**Screening crystals that contain lanthanum for a given band gap**

This section identifies which of 9 crystals that contain lanthanum reaches a band gap of 4.673 eV to within 0.200 eV. Each candidate is calculated in turn with r2SCAN in VASP. The crystal structures had been relaxed with PBE before these calculations. The mean atomic mass of each candidate is already known and is listed below.

| candidate | mean atomic mass (u) |
|---|---|
| La2AlRuO6 (C2/m) | 50.19 |
| LaTiNO2 (Pmma) | 46.56 |
| LaInPtSi2 (Pmm2) | 101.00 |
| LaOs3Pb2 (P6/mmm) | 187.33 |
| La2MgWO6 (R-3) | 58.20 |
| LaAl2BiO6 (I-42m) | 49.78 |
| LaAgSO (P3m1) | 73.71 |
| LaGaO3 (I4/mcm) | 51.33 |
| LaScO3 (R3c) | 46.37 |

Earlier results for crystals that contain lanthanum show that those with a higher mean atomic mass mostly have a smaller band gap. This guides the choice of candidates.

1. For LaTiNO2, the first candidate, the band gap comes out as 1.138 eV.
2. This is below the target, so a crystal with a lower mean atomic mass is next: LaScO3, with 46.37 u. It gives 4.768 eV.

This crystal is therefore the one sought, found after two runs.